We want the biaxial strain in the (001) plane at which the in-plane stress of TaNbO5 (Pm) reaches 7.4 GPa, within 0.7 GPa, and we find it with PBEsol calculations in the unnamed plane-wave code. The runs are limited to -1.6, -0.8, +0.8 and +1.6 %, and nothing in between.

We begin with +0.8 %, which gives 3.6 GPa. Right now we are too low. Here the physics helps: more stretching needs more tensile stress. That points us to +1.6 %, which gives 7.3 GPa. This one lands close enough to 7.4 GPa, inside the tolerance, and the search ends.